A crystal with the target elastic constant C11 among crystals of space group P6_3/m

This entry records a search among 10 crystals of space group P6_3/m for an elastic constant C11 of 412.76 GPa, within 10.00 GPa. I run PBEsol in the unnamed code for one candidate at a time.

From earlier calculations I already have the volume per atom for every candidate, listed below.

```
candidate  volume per atom (Å³)
Ge3Sb4                   32.563
Si3N4                    10.467
BaMo3Te3                 25.056
Nb3S4                    18.814
Ge3N4                    12.386
Ti4Al3                   15.960
Nb3Se4                   21.175
Nb3Te4                   25.257
Sn3As4                   31.638
Sn3N4                    16.577
```

I rely on a trend seen in earlier results for crystals of space group P6_3/m: those with a larger volume per atom mostly have a lower elastic constant C11.

1. For Sn3As4, the first candidate, I get 41.81 GPa.
2. That is too low, so I take a crystal with a smaller volume per atom: Si3N4, with 10.467 Å³. It gives 407.53 GPa.

This is the crystal I was looking for.